**Notes on biaxial strain in the (001) plane and the target volume per atom of Cs2KInI6 (Fm-3m)**

The volume per atom of Cs2KInI6 (Fm-3m) should come to 48.278 Å³ (tolerance 0.200 Å³). The biaxial strain in the (001) plane is varied, and each setting is calculated with PBE in SIESTA 5.4.2. Calculations are limited to -2.4, -1.2, 0, +1.2 and +2.4 %.

First run at +2.4 %: 50.056 Å³. Current value too high. As stretching a crystal usually gives it more volume, 0 % is the setting to try now. It gives 48.163 Å³. This meets the target of 48.278 Å³. Search ends. Interpolation between the runs puts exactly 48.278 Å³ at about +0.15 %.